# A target maximum zone-centre phonon frequency without LO shift among crystals with the rock-salt structure

The goal is to find, among 11 crystals with the rock-salt structure, a crystal with a maximum zone-centre phonon frequency without LO shift of 239.6 cm⁻¹. A deviation of 10.0 cm⁻¹ is accepted. The maximum zone-centre phonon frequency without LO shift of each candidate is computed separately with LAK in VASP 6.6.1. The table below gives the mean nearest-neighbour distance of each candidate, taken from earlier calculations.

| candidate | mean nearest-neighbour distance (Å) |
|---|---|
| SrS | 3.04 |
| NbC | 2.26 |
| LaTe | 3.30 |
| TiN | 2.14 |
| TaN | 2.22 |
| NbN | 2.23 |
| YTe | 3.12 |
| CaS | 2.87 |
| CdO | 2.39 |
| BaS | 3.24 |
| InN | 2.35 |

Among crystals with the rock-salt structure, a larger mean nearest-neighbour distance mostly goes with a lower maximum zone-centre phonon frequency without LO shift. The search uses this rule to choose the next candidate. Candidate one is InN. Its calculated maximum zone-centre phonon frequency without LO shift is 254.2 cm⁻¹. Too high, so we move to a larger mean nearest-neighbour distance. The candidate is CaS, at 2.87 Å. The calculation yields 234.5 cm⁻¹. This is the crystal that was looked for. No further candidates need to be checked.